Ionisation energy among films that contain tin

Our aim was to find a candidate among 10 films that contain tin with an ionisation energy within 0.090 eV of 4.220 eV. The calculations were done one crystal at a time in VASP 6.6.1 with PBE.

Here are the band gaps of all the candidates, as found in earlier calculations.

```
candidate          crystal structure              film  band gap (eV)
Si2Ge3Sn(010)                   Imm2  12.3 Å, H-capped          0.594
ZrHfNi2Sn2(11-20)                R3m             4.3 Å          0.278
SnCO4(100)                       I-4             9.7 Å          2.015
CdSnO3(001)                     Pnma             5.6 Å          0.842
CdSnBiP(11-20)                   R3m             8.9 Å          0.478
SnF2(001)                   P4_12_12            10.7 Å          3.294
Cs2SnI4Br2(110)                 Imm2            13.7 Å          0.735
SiGe3Sn2(11-20)                 P3m1   6.4 Å, H-capped          1.042
MgSnO3(0001)                     R-3             9.5 Å          2.876
HfNiSn(110)             half-Heusler             4.3 Å          0.281
```

To pick candidates, we used a trend from earlier results for films that contain tin. There, a larger band gap mostly comes with a higher ionisation energy. First we calculated SiGe3Sn2(11-20): 4.698 eV. The value is above the target, so we picked Si2Ge3Sn(010), which has a smaller band gap (0.594 eV). Its result is 4.230 eV. That is close enough, so this is the one.